At which share of Zn replaced by Cd does the lattice parameter a of Zn2BeTe3 (Imm2) come to 4.2623 Å, within a tolerance of 0.0080 Å? This is established through calculations with PBEsol using the unnamed code. The set of permitted settings comprises 0, 25, 50, 75 and 100 % and nothing beyond these.

An initial calculation at 25 % yields 4.2150 Å. This value is too low, and a single run does not indicate in which direction to proceed. A second run is therefore made at 0 %, giving 4.1724 Å. A straight line fitted to the last two values meets the target at approximately 53 %. The run at 50 %, the setting closest to this estimate, returns 4.2614 Å. The result is therefore close enough to the target of 4.2623 Å, and the search ends after three runs.

The table that follows lists each run in the order in which it was made.

```
share replaced (%)   a (Å)
25                  4.2150
0                   4.1724
50                  4.2614
```